At which pressure does the mean nearest-neighbour distance of Zr2Hf5N7 (C2/m) reach 2.2274 Å, within 0.0010 Å? Calculations with PET-OMAD-S in UPET answer this. The choice is limited to 0, 3, 6 and 9 GPa, since runs are possible only there.

The first result, at 9 GPa, is 2.2116 Å. 6 GPa comes next and gives 2.2192 Å. It was chosen because the value so far is too low and pressure usually brings the atoms closer together. The last two runs, joined by a straight line, point to about 2.8 GPa. At 3 GPa, the nearest available setting, the value is 2.2268 Å. This is within the tolerance, so the search ends after three runs.